**Search over biaxial strain in its plane for a chosen mean nearest-neighbour distance of Mo2Se3S (single layer)**

This section searches for the biaxial strain in its plane at which Mo2Se3S (single layer) has a mean nearest-neighbour distance of 2.5121 Å, within 0.0010 Å. The runs use GFN1-xTB in tblite 0.8.0. No values are stored for settings other than -1.5, -0.75, 0, +0.75 and +1.5 %.

The search opens with a run at -0.75 %, which gives 2.5062 Å. It is known that stretching a crystal usually moves its atoms apart. With the current value too low, the next setting is 0 %, and it gives 2.5121 Å. That result is close enough to 2.5121 Å, and the search stops after two runs.